Screening crystals that contain aluminium for a target formation energy

Using PBEsol in VASP 6.6.1, the formation energy is calculated for candidates from 9 crystals that contain aluminium in turn until one lies within 0.060 eV/atom of -1.153 eV/atom. Earlier calculations provide the volume per atom of all candidates. They are collected in the table below.

| candidate | structure | volume per atom (Å³) |
|---|---|---|
| Al2Cu | I4/mcm | 14.48 |
| Nb3Al4Co3Cu2 | C222 | 13.90 |
| AlFe3H | Pm-3m | 9.62 |
| Al3GaCu4O8 | C2/m | 10.18 |
| Al3B2Sb2As3 | R3m | 21.12 |
| Sc3AlInN5 | Cm | 10.94 |
| Al4Ga4SbP7 | Pm | 21.23 |
| ScAl4InN6 | C2/m | 9.60 |
| ScAl2InN4 | P-42m | 12.50 |

To steer the search, the trend from earlier results for crystals that contain aluminium is used. Where the volume per atom is larger, the formation energy is mostly higher as well.

1. The search starts with AlFe3H, which gives -0.211 eV/atom.
2. Above target. Next is ScAl4InN6, chosen for its smaller volume per atom (9.60 Å³), with the result -1.122 eV/atom.

The value falls inside the tolerance. This is the crystal the search was for.